Target: a change in volume per atom of 1.167 %, within 0.200 %, among 16 point defects in crystals that contain arsenic. Each candidate is calculated with PBE in GPAW, one after the other. For each candidate, the distance to the site's neighbours is already known from earlier calculations:

| candidate | crystal structure | defect | mean distance to neighbours (Å) |
|---|---|---|---|
| Ga3AlAs4 | Pm | 8.33% Zn | 2.469 |
| CaMgAsBr | Pmm2 | Te-doped, cell of 32 atoms | 2.953 |
| Nb4AsP3 | Pmm2 | Te-doped, cell of 32 atoms | 2.704 |
| GaAs | zinc blende | Cd-doped, cell of 32 atoms | 2.609 |
| ZnGeAs2 | I-42d | P-doped, cell of 32 atoms | 2.398 |
| In3SbAs2 | Pm | Te-doped, cell of 24 atoms | 2.941 |
| K2AgAs | Cmcm | Sr-doped, cell of 32 atoms | 3.747 |
| Al2B3As5 | C2 | 16.7% Ge | 2.483 |
| Al3SbAs2 | I-4m2 | Ge-doped, cell of 30 atoms | 2.486 |
| Ga5InAs6 | Cm | 20% Fe | 2.403 |
| Al3Ga2InAs6 | Cm | C-doped, cell of 24 atoms | 2.117 |
| NiAsSe | P2_13 | Ge-doped, cell of 24 atoms | 2.462 |
| AlGaBAs3 | P3m1 | Zn-doped, cell of 36 atoms | 2.401 |
| Al2SbAs | R3m | Sn-doped, cell of 28 atoms | 2.815 |
| Li4Zn4As3P | P-43m | Si-doped, cell of 48 atoms | 2.520 |
| NaMnAs | P4/nmm | Zn-doped, cell of 24 atoms | 2.585 |

Among point defects in crystals that contain arsenic, a larger distance to the site's neighbours mostly goes with a larger change in volume per atom, according to earlier results. This guides the choice of candidates. For C-doped Al3Ga2InAs6, the first candidate, the result is -4.936 %. With the value too low, Te-doped In3SbAs2 follows, with a larger distance to the site's neighbours of 2.941 Å. It yields 1.389 %. With the value too high, Sn-doped Al2SbAs follows, with a smaller distance to the site's neighbours of 2.815 Å. It yields 2.252 %. The result for Sn-doped Al2SbAs moved away from the target, against the rule of thumb, so distance to the site's neighbours is not all that counts. The search continues. To lower the result, the search moves to a smaller distance to the site's neighbours, choosing Cd-doped GaAs (2.609 Å). Its result is 1.067 %. This crystal is the one that was looked for, and the search ends after four runs.